Target minimum direct gap for Cd2Hg2Te3Se (P3m1): search over thickness of a film with (11-20) faces

Goal: a minimum direct gap of 2.2 eV for Cd2Hg2Te3Se (P3m1), within 0.1 eV, by varying the thickness of a film with (11-20) faces. All runs use AM05 in SIESTA 5.4.2. All calculations use structures relaxed earlier with PBEsol. Calculations can be run at 4.5, 6.8, 9.1 and 11.3 Å and at no other settings.

The first run, at 9.1 Å, gives 1.3 eV. The value is too low. With only one run the direction is unknown, so the next run probes 6.8 Å and gives 1.6 eV. The last step moved toward the target without reaching it. At 4.5 Å, further on, the result is 2.2 eV. This is within the tolerance, so the search ends.

All runs from the steps above are collected here in the order of execution.

| thickness (Å) | minimum direct gap (eV) |
|---|---|
| 9.1 | 1.3 |
| 6.8 | 1.6 |
| 4.5 | 2.2 |